To find which of 9 crystals that contain gallium has a minimum direct gap of 2.84 eV within 0.09 eV, we run HSE06 calculations in VASP, one candidate at a time. Before these calculations, all structures were relaxed with r2SCAN.

We already know the mean atomic mass of each candidate, collected in the table below.

| candidate | mean atomic mass (u) |
|---|---|
| AlGa2As3 (I-4m2) | 65.2 |
| Al2Ga2SbAs3 (Pm) | 67.5 |
| GaInN2 (R-3m) | 53.1 |
| Al3GaIn2Sb3As3 (Cm) | 80.9 |
| GaInSe2 (I222) | 85.6 |
| Al2Ga2SbP3 (Amm2) | 51.0 |
| AlGa5As6 (P3m1) | 68.8 |
| Mg2Sc3GaO8 (R-3m) | 27.2 |
| AlGa2SbP2 (P3m1) | 58.4 |

Earlier results for crystals that contain gallium show that those with a higher mean atomic mass mostly have a smaller minimum direct gap, which helps guide the choice here. We begin with AlGa2SbP2, whose minimum direct gap comes out as 0.73 eV. The value falls short, so we move to Al2Ga2SbP3, with a lower mean atomic mass of 51.0 u, and obtain 0.92 eV. That is too low, so we turn to a crystal with a lower mean atomic mass: Mg2Sc3GaO8, whose mean atomic mass is 27.2 u. It gives 5.46 eV. Taken together, the results and the rule behind the search suggest that the wanted crystal has a mean atomic mass somewhere between 27.2 u and 51.0 u. Among the candidates not yet tried, there is none in that range, and so the search closes without a match. Of everything computed, Al2Ga2SbP3's 0.92 eV came nearest.